## Selection of crystals of space group C2/m by band gap

The question was which of 10 crystals of space group C2/m had a band gap of 1.5 eV, within 0.1 eV. It was answered by optB86b-vdW calculations in VASP, one candidate after another. The structures used here had first been relaxed with PBE. The following table lists the mean atomic mass of each candidate, which was known before any calculation.

\begin{tabular}{lr}
\hline
candidate & mean atomic mass (u) \\
\hline
Cd4Pt3 & 147.84 \\
NbAlO4 & 30.65 \\
CoNi2Pt & 92.85 \\
KCrO2 & 30.77 \\
ZrHf7C8 & 89.80 \\
Ba3Zn2As4 & 93.60 \\
CoGe & 65.78 \\
Si3CO8 & 18.69 \\
CrAgO2 & 47.97 \\
NaCrO2 & 26.75 \\
\hline
\end{tabular}

Among crystals of space group C2/m, a higher mean atomic mass mostly went with a smaller band gap in earlier results, and the search made use of this.

The first candidate was ZrHf7C8, with a band gap of 0.0 eV.

This was too low, so a crystal with a lower mean atomic mass came next: CrAgO2, with a mean atomic mass of 47.97 u. It gave 0.8 eV.

Being too low, this pointed to a crystal with a lower mean atomic mass. The choice was NaCrO2, with 26.75 u, and it gave 1.6 eV.

The value was within the tolerance, so this crystal was taken as the result of the search.